### Selecting from crystals that contain scandium by effective electron mass

Among 13 crystals that contain scandium, we looked for an effective electron mass of 0.552 mₑ, within 0.020 mₑ. The effective electron mass was computed with PBE in ABINIT for one candidate at a time. All structures were first relaxed with PBEsol. The candidates and their band gap, taken from earlier calculations, are given below.

```
candidate	structure	band gap (eV)
Sc2AlInN4	I-4m2	1.46
YSc2GaN4	C2/m	0.57
ScInN2	R-3m	1.92
ScTaO4	P-4m2	2.67
Sc4InN5	I4/m	0.99
ScInN2	P2/m	1.25
YScGaN3	P3m1	0.80
Sc2AlGaO6	P-6m2	3.30
ScGaO3	R3c	3.95
YScO3	P3m1	3.72
ScGaN2	R-3m	1.46
ScAlN2	R-3m	0.77
ScInN2	P4/mmm	0.62
```

The choice of candidates followed a trend from earlier results for crystals that contain scandium. In these, the band gap and the effective electron mass mostly rise together. The first candidate is ScAlN2. Its effective electron mass is 0.366 mₑ. To raise the result, we chose ScInN2 (R-3m), whose band gap is larger (1.92 eV). This gives 0.703 mₑ. The result exceeds the target. Sc4InN5, with its smaller band gap of 0.99 eV, gives 0.560 mₑ. The result lies within the tolerance. This crystal is the one sought for a target of 0.552 mₑ, found after three runs.